## The minimum direct gap of SiGeSn2O8 (Cmm2) versus the biaxial strain in the (001) plane, and where it meets the target

The question is at which biaxial strain in the (001) plane the minimum direct gap of SiGeSn2O8 (Cmm2) reaches 1.020 eV, within 0.010 eV. I answered it with calculations using PBE in VASP. Runs were only possible at -1, 0, +1 and +2 %, so the answer is limited to those points.

A first run at 0 % yields 1.148 eV. Since the value is too high and a single point gives no direction, I tried -1 % next, which gives 1.230 eV. Based on a straight line through the previous two runs, about +1.6 % should do it. Running at +2 %, the nearest option, gives 1.026 eV. That is within tolerance of the target, so the search stops here.

Here are all the runs described above, in the order I made them:

\begin{tabular}{lr}
\hline
strain (\%) & minimum direct gap (eV) \\
\hline
0 & 1.148 \\
-1 & 1.230 \\
2 & 1.026 \\
\hline
\end{tabular}